## Setting the pressure to reach a wanted Fermi velocity for HfN (rock salt)

In this exercise we ask at which pressure the Fermi velocity of HfN (rock salt) reaches 11.62 ×10⁵ m/s, within 0.03 ×10⁵ m/s. We answer it with LDA calculations in VASP. For this exercise, a calculation can be done at 0, 5, 10 and 20 GPa, but not in between or beyond these values.

As a starting point we take 0 GPa, which gives 11.30 ×10⁵ m/s. We began at one end of the range and got a value below the target. The search can only continue in one direction now. Trying 5 GPa gives 11.46 ×10⁵ m/s. A straight line through the last two runs reaches the target at about 10.0 GPa. The nearest available setting is 10 GPa, and it gives 11.61 ×10⁵ m/s. We are within the tolerance now, and the search stops.